**Screening films with (110) faces that contain silver by work function**

To find a crystal with a work function of 4.12 eV, within 0.05 eV, among 8 films with (110) faces that contain silver, we calculate the work function of the candidates one by one, with PBE in VASP. For each candidate the mean nearest-neighbour distance is known from earlier calculations, and the values are as follows.

```
candidate      crystal structure                    film  mean nearest-neighbour distance (Å)
NiCuAgSn(110)              F-43m                   4.4 Å                                2.618
NiAg2Pd(110)                Pmmm                   9.1 Å                                2.644
LiMg2Ag(110)             Heusler                   4.7 Å                                2.824
AlNiAg(110)                 I4mm                   6.4 Å                                2.495
Al3NiAg2(110)             P4/mmm                   8.4 Å                                2.630
LiGaAg2(110)             Heusler                   6.8 Å                                2.727
Li3Y2Ag5(110)                  –  11 Å, Y at the surface                                2.745
Al2CoAg(110)              P4/mmm                   6.1 Å                                2.550
```

Earlier results for films with (110) faces that contain silver show that those with a larger mean nearest-neighbour distance mostly have a smaller work function, and this guides the choice.

The first candidate is Al3NiAg2(110), and its work function comes out as 4.56 eV. Since the value is too high, we pick a candidate with a larger mean nearest-neighbour distance. That is LiGaAg2(110), at 2.727 Å, which yields 4.12 eV. With this crystal the target of 4.12 eV is met, and the search ends after two runs.